This search concerns 13 crystals of space group I4/mmm, of which one with a density within 0.40 g/cm³ of 6.18 g/cm³ is to be found. Each candidate is evaluated separately in the unnamed plane-wave code with r2SCAN.

The candidates and their previously known mean atomic masses are as follows.

```
candidate     mean atomic mass (u)
YGaIn2N4                      55.5
CuRuW2                       133.1
HfW2N3                        98.0
In4Au                        131.2
TiAl2Mo                       49.4
CuPb2H6                       53.8
Nb8Au                        104.5
AlGa3P2N2                     40.8
BaFe2As2                      79.8
WMo2                         125.2
Sr2Ti2Sb2OF2                  63.2
YAl2GaN4                      33.6
Ta2NbCo2Cu                   106.0
```

Earlier results for crystals of space group I4/mmm show that those with a higher mean atomic mass mostly have a higher density. This is used to guide the choice of candidates. The search begins with AlGa3P2N2, giving 5.17 g/cm³. To bring the value up, the next pick had a higher mean atomic mass. It was TiAl2Mo, whose mean atomic mass was 49.4 u, and the result was 5.32 g/cm³. A linear estimate from the last two points places the target near a mean atomic mass of 98.7 u. The closest remaining candidate is HfW2N3, at 98.0 u, which yielded 14.97 g/cm³. Joining the last two results by a straight line, the target corresponds to a mean atomic mass of approximately 53.7 u. The calculation for CuPb2H6, the nearest remaining candidate at 53.8 u, gave 8.16 g/cm³. The search was ended without a match. On the basis of the results so far and the rule that guided the search, the wanted crystal is expected to have a mean atomic mass between 49.4 u and 53.8 u, but none of the untried candidates falls in that range. The closest result was obtained for TiAl2Mo, at 5.32 g/cm³.